The question is at which pressure the lattice parameter a of K2SrH2Br2 (P4/mmm) reaches 4.5806 Å, within 0.0200 Å. Calculations with PBE+D3 in SIESTA answer it. Runs can be carried out at 0, 2, 4 and 8 GPa and at no other settings.

The first setting tried is 0 GPa. The calculation gives 4.7283 Å. The last value was too high. It is known that pressure usually shortens the lattice parameters. We therefore try 4 GPa. With this setting the result is 4.4701 Å. Drawing a straight line through the last two results gives about 2.3 GPa for the target. The nearest setting available is 2 GPa. It yields 4.5774 Å. That meets the target of 4.5806 Å. No further runs are needed.